The search covers 11 crystals that contain niobium, with the aim of finding a Debye temperature of 411.64 K (tolerance 10.00 K). Candidates were calculated one after another with PET-MAD-S 1.6 in UPET. Known values of the mean atomic mass for the candidates are as follows.

| candidate | structure | mean atomic mass (u) |
|---|---|---|
| NbMoO4 | Pmn2_1 | 42.1 |
| LiNbP2 | R-3m | 40.4 |
| Zr3NbSi2Ge2 | Pm | 71.0 |
| HfNbSiC | R3m | 77.9 |
| Hf3Nb3CN5 | P2/m | 74.7 |
| HfNb2C | P6_3/mmc | 94.1 |
| TaNb6 | I4/mmm | 105.5 |
| Ta2NbV3N6 | P-6 | 57.6 |
| TaNb3As3P | P1 | 89.4 |
| NbWMo2 | Cmm2 | 117.2 |
| TaNbCN | P4/mmm | 75.0 |

Within crystals that contain niobium, earlier results link a higher mean atomic mass to a lower Debye temperature in most cases. The candidates were chosen on this basis. The first candidate is Ta2NbV3N6, with a Debye temperature of 692.68 K. Since the value exceeds the target, TaNb6 was taken next because of its higher mean atomic mass of 105.5 u. The result is 144.23 K. A straight line through the last two points reaches the target at a mean atomic mass of about 82.1 u. Among the candidates not yet calculated, HfNbSiC (77.9 u) is closest and yields 412.32 K. This crystal is the one sought, and the search ends after three runs.